Dependence of the minimum direct gap of PbS (rock salt) on pressure

The aim is to find the pressure at which the minimum direct gap of PbS (rock salt) reaches 0.227 eV, within 0.010 eV. This is determined with AM05 calculations in Elk. The calculations used crystal structures relaxed with r2SCAN. Runs are available at 0, 1.5, 3 and 4.5 GPa and at no intermediate or further settings.

The first calculation is done at 4.5 GPa and gives 0.148 eV. With the first run at the edge of the range giving too low a value, the search could only move in one direction. 1.5 GPa was therefore used next and gave 0.321 eV.

From the last two runs, a linear estimate gives roughly 3.1 GPa. The next run is therefore at 3 GPa, the nearest possible setting, and gives 0.233 eV. Since this is close enough to 0.227 eV, the search is complete.